Target: a density of 4.814 g/cm³ for ZrBrN (Pmmn), with a tolerance of 0.009 g/cm³. The setting to vary is the biaxial strain in the (001) plane, and the calculations use r2SCAN+D3(BJ) in VASP. Only the settings -1.6, -0.8, 0, +0.8 and +1.6 % are available, so the search is limited to these values.

We start at +0.8 % and get 4.726 g/cm³.
The value so far is too low. Since stretching a crystal usually lowers its density, we move to 0 %, which gives 4.769 g/cm³.
From the last two runs, a linear estimate points to -0.84 %. Rounding to the nearest available setting, we run at -0.8 % and obtain 4.813 g/cm³.
This meets the target of 4.814 g/cm³ within the tolerance. The search is complete.